The question is at which biaxial strain in the (001) plane the minimum direct gap of W2MoO9 (Cmmm) reaches 0.87 eV, within 0.01 eV. We answer it with PBEsol calculations in VASP. Keep in mind that the calculations are available at 0, +1, +2 and +3 % and at no other settings.

At 0 %, the result is 1.00 eV.

Starting from an extreme setting, the first result was too high. Settings on that side are exhausted by definition, so we move inward to +2 %. The result there is 0.87 eV. This is acceptably close to the target of 0.87 eV, so the search is complete.